### Searching crystals of four elements for a given volume per atom

Which of 11 crystals of four elements has a volume per atom of 11.943 Å³, within 0.500 Å³? The volume per atom was calculated for one candidate at a time with r2SCAN in the unnamed plane-wave code. The table below lists the mean atomic mass of each candidate, which is already known.

| candidate | structure | mean atomic mass (u) |
|---|---|---|
| Al3GaIn2N6 | P31m | 38.70 |
| AlB2SbAs2 | P3m1 | 53.37 |
| V2CoNi2Si4 | P3m1 | 43.39 |
| ZrTi2Pb3O9 | P4/mmm | 63.50 |
| Sr2SnBiP2 | P4mm | 94.15 |
| Mg2ZnHgSe4 | P4mm | 78.81 |
| TiNbSi2Ge2 | F222 | 57.03 |
| HfTiPC | P4/mmm | 67.34 |
| ZrTi2NbN4 | P4/mmm | 41.99 |
| Y4GaAgHg2 | R-3m | 116.80 |
| CuSeCN | R3m | 42.13 |

For crystals of four elements, earlier results indicate that the volume per atom is mostly larger where the mean atomic mass is higher. The choice of candidates follows this tendency.

The value obtained for TiNbSi2Ge2, the starting candidate, is 15.135 Å³. The value lies above the target. V2CoNi2Si4, whose mean atomic mass is lower at 43.39 u, is therefore calculated next and gives 13.334 Å³. The next candidate is Al3GaIn2N6, selected for its lower mean atomic mass of 38.70 u, since the previous value was too high. Its result is 12.199 Å³. The result falls within the tolerance, so this crystal is the one that was looked for, and the search ends after three runs.